We seek, among 13 films with (11-20) faces that contain oxygen, one with an electron affinity of 1.933 eV (tolerance 0.100 eV). Candidates are calculated one by one with PBE in VASP. Earlier calculations give the band gap of each candidate, listed below.

```
candidate	crystal structure	film	band gap (eV)
AlInHgO4(11-20)	R3m	6.7 Å	1.1
MgZrO3(11-20)	R3c	5.3 Å	4.1
HfAl2CdO6(11-20)	P-3m1	5.1 Å	2.4
LiAlO2(11-20)	R-3m	9.8 Å	3.5
Li2TaSbO6(11-20)	R-3	10.4 Å	2.2
Zn6Cd2S7O(11-20)	–	8 Å, O at the surface	1.9
TeO3(11-20)	R-3c	12.6 Å	0.2
Al2CuAgO4(11-20)	P-6m2	7.3 Å	1.0
LaAgO2(11-20)	P6_3/mmc	3.8 Å	2.7
GaInCu2O4(11-20)	P-3m1	6.4 Å	0.5
Y2O3(11-20)	P-3m1	3.7 Å	2.8
AlInO3(11-20)	R3c	5.2 Å	1.5
ZnBeO2(11-20)	P3m1	5.9 Å	2.5
```

In earlier results for films with (11-20) faces that contain oxygen, the band gap and electron affinity mostly move in opposite directions, a larger band gap going with a smaller electron affinity. This shapes the choice. Starting with AlInHgO4(11-20), the calculated electron affinity is 4.945 eV. Above target, so the next candidate has a larger band gap. This is LaAgO2(11-20), at 2.7 eV, giving 1.986 eV. That matches the target within the tolerance, and the search is complete after two runs.